# Tuning of Si3Ge3N8 (Pm) toward a target formation energy by means of the share of Ge replaced by Hf

The share of Ge replaced by Hf at which the formation energy of Si3Ge3N8 (Pm) reaches −1.12 eV/atom, within 0.03 eV/atom, is determined from calculations with PBEsol in Quantum ESPRESSO 7.5. Runs can be carried out at 0, 33.3, 66.7 and 100 % and at no other settings.

The initial run is performed at 33.3 % and gives −0.85 eV/atom. With the value too high and the direction of change not yet known, a second setting, 66.7 %, is tried. This gives −1.10 eV/atom. The target value, −1.12 eV/atom, is thus reached within the tolerance, and the search was stopped.